This exercise finds the thickness of a film with (11-20) faces giving NiCuRu2 (R-3m) a mean nearest-neighbour distance of 2.4682 Å, within 0.0020 Å. All runs are PBEsol calculations in Quantum ESPRESSO 7.5. The choice of settings is limited to 3.9, 5.2, 6.5 and 7.8 Å.

At 5.2 Å, the first calculation yields 2.4605 Å. The result falls short of the target. A second run at 7.8 Å is needed to see the trend, and it yields 2.4736 Å.

Since the runs at 5.2 Å and 7.8 Å bracket the target, we try 6.5 Å in between and get 2.4680 Å. This meets the target of 2.4682 Å within the tolerance, and the search stops.